Among 14 crystals that contain indium, I looked for one with a band gap of 1.375 eV within 0.090 eV, calculating the band gap with PBE+D3(BJ) in Quantum ESPRESSO 7.5 for one candidate at a time. I took the crystal structures from earlier relaxations performed with PBEsol. The following table lists the mean atomic mass, already known for every candidate.

```
candidate           mean atomic mass (u)
AlGaIn2S6 (P-6m2)                   51.9
Ga3In2Sb5 (R3m)                    104.8
InAlN2 (Pmc2_1)                     42.5
InAuS2 (P3m1)                       94.0
Al2InP3 (P3m1)                      43.6
In4As3P (R3m)                       89.4
AlGa2In3N6 (P3m1)                   49.6
Ga2InSbAs2 (P3m1)                   87.6
GaIn4As5 (Cm)                       90.4
In3Au3Bi2N2 (P4mm)                 138.1
Al3In2As5 (R3m)                     68.5
AlGaIn2O6 (R3)                      42.2
Al3InB2P6 (Cm)                      33.6
Al2GaInO6 (R3)                      33.5
```

Earlier results for crystals that contain indium show that those with a higher mean atomic mass mostly have a smaller band gap. I used this trend to guide the choice of candidates.

My first calculation was for GaIn4As5, giving 0.000 eV. That is too low. Moving to a lower mean atomic mass, I calculated AlGa2In3N6, whose mean atomic mass is 49.6 u, and found 0.287 eV. This is too low, so I turned to a crystal with a lower mean atomic mass: Al2GaInO6, whose mean atomic mass is 33.5 u. It gave 3.280 eV. A straight line through the last two results puts the target at a mean atomic mass of about 43.7 u. Of the remaining candidates, Al2InP3 comes closest, at 43.6 u, and it gave 1.298 eV. This crystal is therefore the one I was looking for.